Using MACE-MPA-0+D3(BJ) in MACE, the minimum optical phonon frequency is calculated for candidates from a set of 12 crystals of space group P3m1, one after another, until one reaches 51 cm⁻¹ within 1 cm⁻¹.

The mean atomic mass of each candidate is already known and is listed in the table below.

| candidate | mean atomic mass (u) |
|---|---|
| Hf2TiSe3S3 | 82 |
| ZrTiSe2S2 | 60 |
| CaZn2O3 | 36 |
| AlIn2AsP2 | 66 |
| Sn3Se4S2 | 82 |
| In8Se7S | 94 |
| TiSn2SeS5 | 58 |
| MgZnSe2 | 62 |
| MgZnO2 | 30 |
| TiSn3Se5S3 | 75 |
| MgZnCdO3 | 42 |
| TiSnS4 | 49 |

In earlier results for crystals of space group P3m1, those with a higher mean atomic mass mostly had a lower minimum optical phonon frequency. The search relies on this trend when choosing candidates.

1. The first candidate is TiSn3Se5S3, whose minimum optical phonon frequency comes out as 15 cm⁻¹.
2. Because the last result is too low, the search moves to a crystal with a lower mean atomic mass, namely TiSnS4 (49 u). The result is 32 cm⁻¹.
3. The value falls short of the target. The next choice is CaZn2O3, which has a lower mean atomic mass of 36 u, and the calculation gives 51 cm⁻¹.

This is close enough to the target of 51 cm⁻¹, and the search among the crystals ends here.